Among 13 crystals that contain ruthenium, one with a formation energy of −0.58 eV/atom (tolerance 0.03 eV/atom) is wanted. Candidates are calculated singly with PBEsol in Quantum ESPRESSO.

The mean atomic mass of each candidate is already known:

| candidate | structure | mean atomic mass (u) |
|---|---|---|
| Al3Ru | R-3m | 45.5 |
| TaCoIrRu | Pmmm | 133.3 |
| CuRu2 | P4/mmm | 88.6 |
| Nb3RuO8 | R-3 | 42.3 |
| Co2RhRu2 | R3m | 84.6 |
| CoRu2Si6 | Immm | 47.7 |
| PdRuGe | P6_3/mmc | 93.4 |
| PtRu2 | Immm | 132.4 |
| PtRu3Si3Ge | Pm | 81.9 |
| Ru2Sn3 | P-4c2 | 111.7 |
| Co2Ni2RuSi10 | R3m | 41.1 |
| NiRh2Ru | P3m1 | 91.4 |
| NiRuSi2 | P4/mmm | 54.0 |

For crystals that contain ruthenium, earlier results link a higher mean atomic mass to a higher formation energy in most cases. This trend guides which candidate is tried next.

1. The search begins with Nb3RuO8, whose formation energy is −2.16 eV/atom.
2. The result is below the target. We move to a higher mean atomic mass and try PtRu2 (132.4 u), which gives 0.00 eV/atom.
3. A linear estimate from the last two results points to a mean atomic mass near 108.2 u. The closest remaining candidate is Ru2Sn3, at 111.7 u, with a result of −0.20 eV/atom.
4. A straight line through the last two results puts the target at a mean atomic mass of about 72.4 u. Of the remaining candidates, PtRu3Si3Ge comes nearest (81.9 u) and gives −0.59 eV/atom.

It is the crystal that was looked for, found after four runs.